The aim is to determine the pressure at which the lattice parameter a of AlCo2CuO4 (C2/m) reaches 11.600 Å to within 0.005 Å. The question is addressed through calculations with PBE in VASP 6.6.1. Runs were possible at 0, 3, 6 and 12 GPa only, and the discussion below is confined to these settings.

A first run is made at 0 GPa, yielding 11.608 Å. At 3 GPa, the calculation gives 11.585 Å. This setting was selected because the preceding value was too high and because pressure usually shortens the lattice parameters. A linear interpolation between the results for 0 GPa and 3 GPa suggests that the target of 11.600 Å would be reached at approximately 1.0 GPa. These two settings are neighbours, however, and neither yields a result within the tolerance, so the search ends without a match. The closer of them is 0 GPa, with 11.608 Å.